### Which share of P replaced by Sb gives B2PN (P3m1) the right lattice parameter a

The question here is at which share of P replaced by Sb the lattice parameter a of B2PN (P3m1) reaches 2.95 Å, within 0.02 Å. We'll answer it with r2SCAN+SOC calculations in the unnamed code. Keep in mind that the choices are 0, 33.3, 66.7 and 100 %. We can't do a run at any other setting.

Our first run is at 33.3 %, and it comes out at 2.99 Å.
The value is above the target, but one run doesn't tell us which way to move. At 66.7 % we get 3.10 Å.
We moved away from the target there, so next we go to 0 %, on the opposite side, which gives 2.89 Å.
The target of 2.95 Å lies between the results for 0 % and 33.3 %, which are neighbouring settings, but neither one is within the tolerance. The closer of the two is 33.3 %, at 2.99 Å. A straight line between the two results would hit the target at about 20 %.